**Target mean nearest-neighbour distance of Nb2MoO8 (Cmm2) via control of biaxial strain in the (001) plane**

This search determines the biaxial strain in the (001) plane that brings the mean nearest-neighbour distance of Nb2MoO8 (Cmm2) to 1.871 Å, within 0.002 Å. Calculations use r2SCAN and are performed in VASP. Runs are available only at the following settings: 0, +1, +2 and +3 %.

The initial calculation at 0 % yields 1.842 Å. The current result is too low. It is known that stretching a crystal usually moves its atoms apart. Accordingly, +1 % is chosen next. Result: 1.852 Å. From a linear estimate the target lies at about +2.9 %. At +3 %, the nearest available setting, the value is 1.872 Å. The search is terminated: the tolerance is satisfied after three runs.